Screening crystals of space group Imm2 for a target shear modulus

The aim was to identify, among 12 crystals of space group Imm2, a crystal whose shear modulus is 25.0 GPa to within 5.0 GPa, with each candidate calculated in turn by PET-OMAD-S in UPET 0.3.1. The following table collects the mean nearest-neighbour distances of the candidates, which are known from earlier calculations.

```json
[
  {"candidate": "Hf2TaNbC4", "mean nearest-neighbour distance (Å)": 2.242},
  {"candidate": "Hf2NbCN2", "mean nearest-neighbour distance (Å)": 2.220},
  {"candidate": "Ti2WCN2", "mean nearest-neighbour distance (Å)": 2.088},
  {"candidate": "Ge4Sn2Pb3C", "mean nearest-neighbour distance (Å)": 2.577},
  {"candidate": "In2AsP", "mean nearest-neighbour distance (Å)": 2.743},
  {"candidate": "Al2Ga3Sb4As", "mean nearest-neighbour distance (Å)": 2.601},
  {"candidate": "Al2GaAs2N", "mean nearest-neighbour distance (Å)": 2.104},
  {"candidate": "Al3SbAsP", "mean nearest-neighbour distance (Å)": 2.464},
  {"candidate": "GaIn4N5", "mean nearest-neighbour distance (Å)": 2.076},
  {"candidate": "Si4GeSn", "mean nearest-neighbour distance (Å)": 2.419},
  {"candidate": "B3P2N", "mean nearest-neighbour distance (Å)": 1.714},
  {"candidate": "Zr8Te3SeN8", "mean nearest-neighbour distance (Å)": 2.318}
]
```

In earlier results for crystals of space group Imm2, crystals with a larger mean nearest-neighbour distance mostly had a lower shear modulus, which guides the selection here.

1. The search starts with Si4GeSn, which yields a shear modulus of 38.3 GPa.
2. Being too high, this led us to a candidate with a larger mean nearest-neighbour distance, namely Al3SbAsP (2.464 Å), for which the calculation gives 32.8 GPa.
3. With the result above the target, we turned to Ge4Sn2Pb3C, whose mean nearest-neighbour distance of 2.577 Å is larger, and found 21.3 GPa.

This matches the target of 25.0 GPa within the tolerance, so this crystal is the one in question.